Identifying a crystal with a target defect formation energy among point defects in crystals that contain nitrogen

We sought, among 8 point defects in crystals that contain nitrogen, a crystal with a defect formation energy of 6.33 eV to within 0.30 eV. Candidates were calculated one after another with r2SCAN+D4 using the unnamed code. As a starting point, the table below lists the outward shift of the neighbours of each candidate as obtained in earlier calculations.

| candidate | crystal structure | defect | mean outward shift of neighbours (Å) |
|---|---|---|---|
| Ga5InN6 | P3m1 | N vacancy (site 2 of 6), cell of 47 atoms | -0.063 |
| AlGa3P2N2 | P3m1 | Al-on-Ga antisite (site 1 of 3), +2.4% biaxial strain in the (0001) plane, cell of 32 atoms | -0.055 |
| Ba6NO3F2 | C2/m | O vacancy (site 1 of 2), cell of 35 atoms | 0.099 |
| InN | rock salt | N vacancy, cell of 31 atoms | 0.015 |
| AlGa3In2N6 | P3m1 | In vacancy (site 1 of 2), cell of 35 atoms | 0.027 |
| Al4PN3 | P-43m | N-on-P antisite, cell of 64 atoms | -0.271 |
| GaInN2 | R3m | In vacancy, cell of 27 atoms | 0.044 |
| NaLiAsPN4 | I-4 | P-on-Li antisite, cell of 32 atoms | 0.109 |

Among point defects in crystals that contain nitrogen, a larger outward shift of the neighbours has mostly been found together with a higher defect formation energy in earlier results, and the selection of candidates was guided accordingly.

The calculation for the N vacancy in Ga5InN6, taken first, gives 1.69 eV.

To raise the result, we selected a crystal with a larger outward shift of the neighbours: the O vacancy in Ba6NO3F2, at 0.099 Å. Its calculation yields 6.49 eV.

With the tolerance met, this crystal is identified as the one sought.